Searching among crystals of space group P-4m2 that contain arsenic for a crystal with a chosen elastic constant C33

Using Quantum ESPRESSO 7.5 with PBEsol, the workflow calculates the elastic constant C33 of 12 crystals of space group P-4m2 that contain arsenic one by one until it finds a value of 105 GPa, within 5 GPa. For each candidate, the mean nearest-neighbour distance is known from previous calculations. The values are as follows.

```
candidate    mean nearest-neighbour distance (Å)
Al4Sb3As                                   2.599
Al4Bi3As                                   2.655
In2AsP                                     2.577
B2BiAs                                     2.169
Al2AsP                                     2.406
Al3GaSb2As2                                2.539
B2AsN                                      1.771
AlInAs2                                    2.510
AlBAs2                                     2.216
GaBAs2                                     2.207
GaInAs2                                    2.514
GaAlAs2                                    2.455
```

The choice is guided by earlier results for crystals of space group P-4m2 that contain arsenic, where the elastic constant C33 is mostly lower when the mean nearest-neighbour distance is larger.

For Al4Sb3As, the first crystal calculated, the elastic constant C33 is 85 GPa.

The result falls short of the target, so the search moves to Al3GaSb2As2, whose mean nearest-neighbour distance of 2.539 Å is smaller. It gives 90 GPa.

Following a straight line through the previous two results, the target should lie at a mean nearest-neighbour distance near 2.359 Å. Of the crystals not yet calculated, Al2AsP (2.406 Å) is closest, giving 118 GPa.

A straight line through the last two results puts the target at a mean nearest-neighbour distance of about 2.468 Å. Of the remaining candidates, GaAlAs2 comes closest with 2.455 Å, and it gives 108 GPa.

Since the result lies within the tolerance around the target of 105 GPa, this crystal is the one sought, and the search is complete.